Using PBEsol in VASP, we look for the share of Ti replaced by Hf that brings the lattice parameter a of Ti3CrN4 (P4/mmm) to 3.00 Å, within 0.01 Å. The set of allowed settings is limited to 0, 16.7, 50, 83.3 and 100 %.

We start at 0 %. This gives 2.96 Å. The first run used a setting at one end of the range, and its value came out too low. Only settings on one side remain, so the next run uses 50 %. It gives 3.06 Å. From the last two runs, a linear estimate gives about 20 %. The run at 16.7 %, the nearest setting available, yields 3.00 Å. Since this is close enough to 3.00 Å, the search is complete.